The aim is to find which of 12 crystals that contain molybdenum has a density of 7.44 g/cm³ within 0.08 g/cm³. Calculations with rev-vdW-DF2 in VASP 6.6.1 treat the candidates one after the other. The table below lists the mean atomic mass, which we know in advance for all candidates.

```
candidate            mean atomic mass (u)
Mo5Se6S4 (P-3m1)                    72.12
ReMoSe2S2 (P3m1)                    84.04
WMoTe3Se (P3m1)                    123.59
Mo2Te3Se (Imm2)                    108.95
ReMoTe2SeS (P3m1)                  108.07
MoSn2Te6 (C2/m)                    122.11
Mo2Sn2Se7S (P3m1)                   84.51
Mo2Sn2Te5Se3 (P3m1)                108.69
MoSn3S8 (Pm)                        59.05
ZrMoTe3S (P3m1)                    100.34
WMo3Te2Se6 (P3m1)                  100.06
Ta2MoSe4S2 (P3m1)                   93.09
```

We select candidates using earlier results for crystals that contain molybdenum, in which a higher mean atomic mass mostly accompanies a higher density. For MoSn3S8, the first candidate, the calculation gives 4.42 g/cm³. The result lies below the target, which points to Mo2Te3Se with its higher mean atomic mass of 108.95 u. It yields 7.46 g/cm³. This crystal is therefore the one we look for, and the search ends.